**Searching among crystals of space group R-3 for a given minimum direct gap**

One at a time, 11 crystals of space group R-3 are calculated with vdW-DF-cx in SIESTA until one has a minimum direct gap of 1.5 eV, within 0.1 eV. These calculations use structures previously relaxed with PBEsol.

The mean atomic mass of each candidate is already known:

```
candidate     mean atomic mass (u)
Ba2Zr2Ge3O12                  45.6
YAlO3                         32.8
Al3GaO6                       24.7
Ba2Zr2Hf3O12                  62.3
Al3GaSe6                      62.4
LiNbO3                        29.6
Al3GaS6                       34.3
CdSnO3                        55.8
TlSbO3                        74.8
NaSbO3                        38.5
KSbO3                         41.8
```

The choice is guided by earlier results for crystals of space group R-3: where the mean atomic mass is higher, values of minimum direct gap are mostly lower. The search starts with YAlO3: 4.8 eV. This is more than the target, which points toward a higher mean atomic mass. Al3GaSe6, with 62.4 u, gives 0.3 eV. A linear estimate from the last two results points to a mean atomic mass of about 54.5 u. The nearest remaining candidate is CdSnO3, at 55.8 u, which gives 1.2 eV. Too low. Moving to a lower mean atomic mass, the next candidate is Ba2Zr2Ge3O12 (45.6 u), which yields 3.3 eV. The results so far and the rule that guided the search place the wanted mean atomic mass between 45.6 u and 55.8 u, but no untried candidate falls in that range. The closest result, after four runs, was that of CdSnO3, at 1.2 eV.